Selecting a candidate by Fermi velocity from crystals that contain platinum

Question: which of 16 crystals that contain platinum has a Fermi velocity of 5.4 ×10⁵ m/s, within 0.1 ×10⁵ m/s? The Fermi velocity is calculated for one candidate at a time with LDA in VASP. Relaxation of the crystal structures had been carried out with PBEsol beforehand. The mean atomic mass of every candidate is already known and is listed below.

```
candidate	structure	mean atomic mass (u)
AlCoPt	I4mm	93.7
NiPtRu2	Cm	114.0
VPt3	I4/mmm	159.0
NiPtW	Imm2	145.9
Fe2NiPt	Pmm2	91.4
Fe2PdPt	Pmmm	103.3
Fe3Pt	Cu3Au type	90.7
AuPt	R-3m	196.0
PtTeSe	P3m1	133.9
ZnAgPt2	P4/mmm	140.9
CrPtTe2	P-3m1	125.6
FeCoNiPt	P2/m	92.1
CoPtSiGe	P4mm	88.7
FeNi2Pt	Pmmm	92.1
Ga2FePt	P4/mmm	97.6
CoPt2Rh	C2/m	138.0
```

As earlier results for crystals that contain platinum show, a higher mean atomic mass usually means a higher Fermi velocity. Candidates are chosen with this in mind.

The first candidate is FeCoNiPt, and its Fermi velocity comes out as 3.1 ×10⁵ m/s.

With the result too low, the search moves to PtTeSe, whose mean atomic mass is 133.9 u, a higher value. It yields 5.4 ×10⁵ m/s.

Target of 5.4 ×10⁵ m/s met. This crystal is the one the search was after.